Calculations with r2SCAN in VASP are used to find out at which share of Ge replaced by Sn the estimated Vickers hardness of Si5Ge3 (Amm2) equals 6.52 GPa, within 0.20 GPa. Only the following settings are available for runs: 0, 33.3, 66.7 and 100 %.

We begin at 33.3 % and obtain 8.62 GPa. Too high, but a single point says nothing about the slope. We therefore run at 66.7 %, which gives 7.80 GPa. The last step went the right way but not far enough, so we go further, to 100 %. This gives 6.51 GPa. We have reached the target of 6.52 GPa within the tolerance, which ends the search.